A worked example: pressure and the density of SrEuZrHfO6 (F-43m)

Our question: at what pressure does the density of SrEuZrHfO6 (F-43m) reach 7.07 g/cm³, within 0.02 g/cm³? We answer it with PBE calculations in VASP. Keep in mind that we cannot pick any setting we like. Runs exist for 0, 2, 4 and 6 GPa and nothing else.

The first run is at 6 GPa. It gives 7.27 g/cm³. We are too high at the moment. Recall that pressure raises the density. This points us to 4 GPa, which gives 7.19 g/cm³. The last step went the right way, but not far enough. So we go further, to 0 GPa. It gives 7.02 g/cm³. Fit a straight line to the last two points. The target falls at roughly 1.2 GPa. So we run at 2 GPa, the nearest setting. We get 7.10 g/cm³. No setting reaches the target. The target of 7.07 g/cm³ lies between the results for 0 GPa and 2 GPa, which are neighbours, but neither is within the tolerance. The closest is 2 GPa, with 7.10 g/cm³. A straight line between the two results reaches the target at about 1.3 GPa.